The question is which of 8 films with (100) faces has an ionisation energy of 5.6 eV, within 0.1 eV. I calculate the ionisation energy with TASK in VASP 6.6.1, one candidate at a time. Before these calculations, all structures had been relaxed with HSE06. Earlier calculations give the band gap for each candidate, as follows.

| candidate | crystal structure | film | band gap (eV) |
|---|---|---|---|
| SrZnAsF(100) | P4/nmm | 8.1 Å | 2.10 |
| InAlN2(100) | Pna2_1 | 8.6 Å | 2.08 |
| MgSn2Pb2Se5(100) | Imm2 | 8.3 Å | 1.86 |
| SrAlGaSe4(100) | P4/nbm | 3.8 Å | 3.67 |
| Cd4HgTe4Se(100) | Imm2 | 9.1 Å | 2.14 |
| K2S3(100) | Cmc2_1 | 14.3 Å | 2.35 |
| CdHgS2(100) | Pna2_1 | 3.6 Å | 2.34 |
| TaNO(100) | P2_1/c | 14.7 Å | 2.47 |

My choice follows a trend from earlier results for films with (100) faces: a larger band gap mostly means a higher ionisation energy.

First run: SrZnAsF(100), giving 3.5 eV. Since the result is below the target, I picked a crystal with a larger band gap: SrAlGaSe4(100), at 3.67 eV. It gives 6.1 eV. That is too high, so the next candidate should have a smaller band gap. I chose TaNO(100), whose band gap is 2.47 eV. It gives 6.9 eV. This is against the rule of thumb: TaNO(100) lies further from the target than before. Other factors besides band gap play a part, so I keep searching. Since the result is above the target, I picked a crystal with a smaller band gap: Cd4HgTe4Se(100), at 2.14 eV. It gives 5.6 eV. This crystal meets the criterion, so I stopped after four runs.